A target mean nearest-neighbour distance among crystals of two elements

Below, 11 crystals of two elements are examined one at a time until one has a mean nearest-neighbour distance within 0.030 Å of 2.352 Å. Each mean nearest-neighbour distance is calculated with PBE+D3(BJ) in GPAW 26.7.0.

Before the search, we already know the mean atomic mass of each candidate, as listed below.

```
candidate	structure	mean atomic mass (u)
CdSe	P4/nmm	95.7
HfCl3	P6_3/mcm	71.2
MnCl2	P4_2/nmc	41.9
BAs	zinc blende	42.9
NaCl	rock salt	29.2
InP	zinc blende	72.9
PtTe2	CdI2 type	150.1
SiSe2	P6_3/mmc	62.0
InBi	zinc blende	161.9
As2Te3	C2/m	106.5
SnO2	rutile	50.2
```

Earlier results for crystals of two elements show that those with a higher mean atomic mass mostly have a larger mean nearest-neighbour distance. This guides the choice of the next candidate. First we calculate SiSe2, which gives 2.548 Å. The result lies above the target, so the search moves to a lower mean atomic mass. MnCl2, at 41.9 u, gives 2.365 Å. So this is the crystal that was looked for, and no further candidates need to be checked.